Calculations with rev-vdW-DF2, run in Quantum ESPRESSO, are used here to find the strain along [001] under uniaxial stress that brings the minimum direct gap of WSe3 (P4/mbm) to 0.511 eV within 0.008 eV. Not every setting is open to calculation. Runs can be carried out at -3, -2, -1 and 0 % only.

A first calculation is made at -2 %. It returns 0.407 eV. With the value too low and no direction yet known, the next calculation goes to 0 %. It returns 0.509 eV. Close enough: the search is complete.